### Selecting by formation energy from a set of crystals that contain germanium

We look for a crystal with a formation energy of −1.809 eV/atom, give or take 0.100 eV/atom, among 15 crystals that contain germanium. The calculations use SevenNet-0 in SevenNet and are done for one candidate at a time.

The mean atomic mass is already known for every candidate, as listed below.

```
candidate           mean atomic mass (u)
GeSe (rock salt)                    75.8
CoNiSiGe (P4mm)                     54.6
GeSnPb4C2 (P3m1)                   130.5
Ti3Co2NiSi2Ge (Pm)                  49.9
Si2GeSnO8 (P-1)                     31.3
Zr2TiGeO8 (I-4)                     35.9
HfTi2Ge3O9 (P4mm)                   42.4
Hf3GeO8 (Pmmm)                      61.3
HfRhGe (P-62m)                     118.0
Sc2GeTe4 (Cccm)                     96.1
SiGeSn2O8 (P1)                      38.8
PdPtSiGe (Pmc2_1)                  100.6
CeGeO4 (I4_1/a)                     46.1
Gd2SiGe (Amm2)                     103.8
Cd2GeSnO6 (R3)                      51.2
```

Among crystals that contain germanium, a higher mean atomic mass mostly goes with a higher formation energy, according to earlier results. This helps us choose the next candidate.

Starting with Si2GeSnO8, we find a formation energy of −2.076 eV/atom.

Since the value is too low, we look for a higher mean atomic mass. SiGeSn2O8, at 38.8 u, gives −1.785 eV/atom.

This is the crystal we were looking for, so the search ends after two runs.